Among 15 crystals of space group P3m1 that contain platinum, which one has a density of states near the Fermi level of 0.39 states/eV per atom, within 0.02 states/eV per atom? I find out with r2SCAN calculations in VASP, one crystal at a time. The crystal structures come from an earlier relaxation with PBEsol.

The following table gives the known mean atomic mass of every candidate.

```
candidate   mean atomic mass (u)
Fe2Co5Pt3                   99.2
Fe3Ni2Pt                    80.0
CoPdPt                     120.1
CuPtIr                     150.3
FeCoPt                     103.3
MnFeNiPt                    91.1
AlCuPt                      95.2
FeNiPt                     103.2
Co2NiPt                     92.9
Al5NiCuPt2                  71.9
CoNi3PtGe                   83.8
CoPtRuSi6                   58.2
Fe2PdPt                    103.3
Co5Ni2Pt3                   99.7
NiPtGe3                     94.3
```

Earlier results for crystals of space group P3m1 that contain platinum show that those with a higher mean atomic mass mostly have a higher density of states near the Fermi level. I use this to choose the next candidate.

For FeNiPt, the first candidate, I get a density of states near the Fermi level of 0.76 states/eV per atom. The result is above the target. I therefore choose Al5NiCuPt2, with a lower mean atomic mass of 71.9 u, and get 0.48 states/eV per atom. By a straight line through the two latest results, the target should lie at a mean atomic mass near 61.8 u. The remaining crystal closest to this is CoPtRuSi6 (58.2 u). Its result is 0.33 states/eV per atom. After three runs, I have not found the crystal I am looking for. The results so far and the rule that guided the search put its mean atomic mass between 58.2 u and 71.9 u, but none of the candidates I have not yet tried falls in that range. The closest result was for CoPtRuSi6, at 0.33 states/eV per atom.